### Finding the share of Ta replaced by Nb that gives LiTaO3 (R3c) a target mean nearest-neighbour distance

Goal: a mean nearest-neighbour distance of 1.918 Å (tolerance 0.001 Å) for LiTaO3 (R3c), by adjusting the share of Ta replaced by Nb. Method: PBEsol in VASP. Only the settings 0, 25, 50, 75 and 100 % are open to me for calculations.

I started at 25 % and obtained 1.939 Å. The value is above the target. To find the direction, I tried 50 %, which gave 1.932 Å.

From a straight line through the last two runs I expected the target near 100 %. The run at 100 %, the nearest setting, gave 1.917 Å. The result lies within the tolerance of the target, so no further runs are needed.

All of the runs above are summarized in the following table, in chronological order.

```
share replaced (%)  mean nearest-neighbour distance (Å)
25                                                1.939
50                                                1.932
100                                               1.917
```